Finding the strain along [001] under uniaxial stress that gives Na3Ag2F5 (Immm) the minimum direct gap we want

The question here is simple: which strain along [001] under uniaxial stress gives Na3Ag2F5 (Immm) a minimum direct gap of 1.14 eV, to within 0.01 eV? We answer it step by step with LDA calculations in VASP. These calculations start from crystal structures that had been relaxed with another method, namely PBE. Only the following settings are available for the runs: -2, -1, 0, +1 and +2 %.

We begin at -2 %, which gives 1.08 eV. As the first run was made at an end of the range and fell short, there is just one direction left to explore. Trying 0 % gives 1.14 eV. The result is close enough to the target value of 1.14 eV, so no further runs are needed.